Which of the crystals of space group P6_3/mmc has the wanted minimum direct gap?

We look for a crystal among 10 crystals of space group P6_3/mmc whose minimum direct gap is 1.92 eV, within 0.20 eV. The minimum direct gap is calculated with PBE0@PBE, using GPAW 26.7.0, for one candidate after the other. The crystal structures were relaxed beforehand with PBEsol, a different method from the one used for these calculations. Here are the candidates with their mean atomic mass, which is known in advance.

\begin{tabular}{lr}
\hline
candidate & mean atomic mass (u) \\
\hline
LuYO3 & 62.4 \\
KMgBO3 & 20.4 \\
Al5C3N & 20.5 \\
Li3Sb & 35.6 \\
Na3Sb & 47.7 \\
RbMgBO3 & 28.1 \\
Ba3ReH7 & 55.0 \\
Rb3Sb & 94.5 \\
K3Sb & 59.8 \\
RbMgF3 & 33.4 \\
\hline
\end{tabular}

For crystals of space group P6_3/mmc, a higher mean atomic mass has mostly gone together with a smaller minimum direct gap in earlier results, and this helps us decide which candidate to try.

The search starts with KMgBO3, which gives 6.86 eV.

Since the result is above the target, we look for a higher mean atomic mass. K3Sb, at 59.8 u, gives 1.65 eV.

From a linear estimate, a mean atomic mass of about 57.8 u should hit the target. Of the remaining crystals, Ba3ReH7 is closest at 55.0 u, and its result is 2.22 eV.

After three runs, the search ends without a match. From the results so far and the rule that guided the search, the crystal we are looking for should have a mean atomic mass between 55.0 u and 59.8 u. However, none of the untried candidates falls in that range. The closest result was that of K3Sb, at 1.65 eV.